# Finding the biaxial strain in the (0001) plane that gives Si3Ge3N8 (P31c) a chosen density

Using r2SCAN in VASP, we look for the biaxial strain in the (0001) plane that brings the density of Si3Ge3N8 (P31c) to 4.15 g/cm³, within 0.01 g/cm³. The set of allowed settings is limited to 0, +1, +2 and +3 %.

As a starting point, we take 0 %. The result is 4.34 g/cm³. To correct a value that is too high, we use the fact that stretching a crystal usually lowers its density. This leads to +2 %, and the run gives 4.21 g/cm³. Following a straight line through the last two points, the target should lie near +2.9 %. So the next run is at +3 %, the closest setting, and gives 4.15 g/cm³. With this result close enough to 4.15 g/cm³, the search ends after three runs.